### The pressure needed for a set minimum direct gap of MgGe2SnN4 (Cm)

Goal: the pressure at which MgGe2SnN4 (Cm) has a minimum direct gap of 2.172 eV, within 0.009 eV. Calculations with mBJ in VASP 6.6.1. All structures had been relaxed with r2SCAN before these calculations. Runs are possible only at 0, 5, 10 and 20 GPa.

Start at 0 GPa, giving 2.261 eV. With the first run at an end of the range and its value too high, only one direction is left. Running 10 GPa gives 2.123 eV. The last two points, joined by a straight line, give about 6.4 GPa. Closest available is 5 GPa, giving 2.175 eV. This is within tolerance, and the search ends after three runs.